This search covers 8 films that contain aluminium. The target ionisation energy is 6.6 eV, with a tolerance of 0.1 eV. One candidate at a time is calculated with PBEsol, using SIESTA. The structures used here were not relaxed with the same method. Their relaxation had been done with PBE.

For each candidate, earlier calculations provide the band gap. The table collects these values.

```json
[
  {"candidate": "Ga3AlAs4(11-20)", "crystal structure": "P3m1", "film": "10.1 Å", "band gap (eV)": 1.3},
  {"candidate": "Al4Ga2As3P3(100)", "crystal structure": "–", "film": "8 Å, P at the surface", "band gap (eV)": 1.2},
  {"candidate": "Al2GaAs3(100)", "crystal structure": "–", "film": "8 Å, As at the surface", "band gap (eV)": 1.1},
  {"candidate": "Al2O3(110)", "crystal structure": "C2/m", "film": "11.4 Å", "band gap (eV)": 3.2},
  {"candidate": "AlIn2As2N(100)", "crystal structure": "Imm2", "film": "3.8 Å", "band gap (eV)": 0.7},
  {"candidate": "Al5P3N2(11-20)", "crystal structure": "R3m", "film": "5.4 Å", "band gap (eV)": 0.6},
  {"candidate": "YAl2InN4(11-20)", "crystal structure": "P3m1", "film": "5.1 Å", "band gap (eV)": 0.8},
  {"candidate": "ScAlO3(11-20)", "crystal structure": "R3c", "film": "7.7 Å", "band gap (eV)": 3.6}
]
```

Within films that contain aluminium, crystals with a larger band gap mostly show a higher ionisation energy. This comes from earlier results. It guides which candidate we try. The first crystal tried is YAl2InN4(11-20). The result is 4.1 eV. The value lies below the target. So the next candidate should have a larger band gap. We take ScAlO3(11-20), whose band gap is 3.6 eV. The result is 6.6 eV. This crystal meets the target within the tolerance. No further candidates are needed.